Which of 9 crystals that contain arsenic has a minimum direct gap of 1.4 eV, within 0.1 eV? We calculate the minimum direct gap with revPBE+D3(BJ) in SIESTA, one candidate at a time. The mean nearest-neighbour distance of each candidate is known from earlier calculations and is listed in the table below.

| candidate | structure | mean nearest-neighbour distance (Å) |
|---|---|---|
| Al3AsP2 | P3m1 | 2.36 |
| CaZn2As2 | P-3m1 | 2.61 |
| Al2InAs3 | P3m1 | 2.48 |
| Ga3AsP2 | P3m1 | 2.38 |
| Mg4As2Te | P-6m2 | 2.58 |
| In3AsP2 | P3m1 | 2.57 |
| Mg4As2S | P-6m2 | 2.51 |
| Ga3SbAsP | Imm2 | 2.47 |
| Mg4As2Se | P-6m2 | 2.54 |

The choice is guided by earlier results for crystals that contain arsenic, in which a larger mean nearest-neighbour distance mostly goes with a smaller minimum direct gap.

The first candidate is Mg4As2S, and its minimum direct gap comes out as 0.8 eV. Since the result is below the target, the next candidate should have a smaller mean nearest-neighbour distance. We choose Ga3SbAsP (2.47 Å), which gives 0.5 eV. With Ga3SbAsP, the result moved the wrong way. The rule of thumb is only a rough guide, and the mean nearest-neighbour distance is not all that matters. We carry on. Because the last result is too low, the next choice is Al3AsP2, a crystal with a smaller mean nearest-neighbour distance (2.36 Å). It gives 2.5 eV. The result is too high. Going to a larger mean nearest-neighbour distance leads us to Ga3AsP2 (mean nearest-neighbour distance 2.38 Å), with a result of 1.4 eV. This crystal meets the target within the tolerance, and no further candidates need to be checked.